Among 16 crystals that contain aluminium, one with a band gap of 0.88 eV is sought. The tolerance is 0.08 eV. Candidates are calculated one after the other with LDA in GPAW 26.7.0. Relaxation of the structures was done first, with r2SCAN. Known values of the mean atomic mass for the candidates are these.

| candidate | mean atomic mass (u) |
|---|---|
| NbAl3Mo4 (P4/mmm) | 69.7 |
| Al3AuAs2Se2 (P-4m2) | 73.2 |
| AlCuAg2 (C2/c) | 76.6 |
| AlCoGe (P4/nmm) | 52.8 |
| Al2Ga3InN6 (R3) | 38.5 |
| Al3InSbP3 (Pmm2) | 51.3 |
| AlAgO2 (R-3m) | 41.7 |
| TiAlAg2 (P4/mmm) | 72.6 |
| Al7Si7Ge2 (P3m1) | 33.2 |
| LaZrAl8 (C2/m) | 44.6 |
| Al3P2N (Pm) | 26.2 |
| SrHfAl2O6 (R32) | 41.6 |
| Hf2AlC (P6_3/mmc) | 99.0 |
| GaAlSb2 (P3m1) | 85.1 |
| Al2In2SbAsP2 (Pm) | 67.8 |
| Al3InO6 (Pm) | 29.2 |

Among crystals that contain aluminium, a higher mean atomic mass mostly goes with a smaller band gap. Earlier results show this. The choice of candidate follows from it.

The first candidate is GaAlSb2. Its band gap comes out at 0.16 eV. This lies below the target. The search moves to a lower mean atomic mass. The candidate is NbAl3Mo4 (69.7 u), and it gives 0.00 eV. Against the rule of thumb, NbAl3Mo4 moved the value away from the target. The mean atomic mass does not settle everything. The search carries on. To raise the result, we choose a crystal with a lower mean atomic mass, Al3InSbP3 at 51.3 u, which gives 0.85 eV. It matches the target of 0.88 eV. The search stops after three runs.